Which of 12 crystals that contain platinum has a Debye temperature of 287.23 K, within 9.00 K? The Debye temperature is calculated with MACE-MPA-0 in MACE, one candidate at a time. The mean atomic mass, already known, is listed for each candidate:

<table>
<tr><th>candidate</th><th>structure</th><th>mean atomic mass (u)</th></tr>
<tr><td>Fe3Ni4Pt</td><td>I4/mmm</td><td>75</td></tr>
<tr><td>Fe3Co2Ni6Pt</td><td>Pm</td><td>69</td></tr>
<tr><td>PtSn2</td><td>fluorite</td><td>144</td></tr>
<tr><td>Al4Ni3Pt</td><td>R3</td><td>60</td></tr>
<tr><td>NiAgPt2</td><td>R-3m</td><td>139</td></tr>
<tr><td>Pd2PtIrGe4</td><td>Pm</td><td>111</td></tr>
<tr><td>PdPtSiGe</td><td>Pmc2_1</td><td>101</td></tr>
<tr><td>Fe2Co3Pt</td><td>Cmmm</td><td>81</td></tr>
<tr><td>InAgPt6</td><td>P4/mmm</td><td>174</td></tr>
<tr><td>MnFeNiPt</td><td>P4mm</td><td>91</td></tr>
<tr><td>Al2Pt9Ge</td><td>P4/mmm</td><td>157</td></tr>
<tr><td>PdPt3Se8</td><td>R-3</td><td>110</td></tr>
</table>

For crystals that contain platinum, a higher mean atomic mass has mostly been found together with a lower Debye temperature in earlier results. The next candidate was selected on this basis.

The first candidate is PtSn2. Its Debye temperature comes out as 178.63 K. Too low. Next is PdPtSiGe, whose mean atomic mass is lower (101 u). Result: 289.73 K. The crystal sought is therefore this one. No further candidates were examined.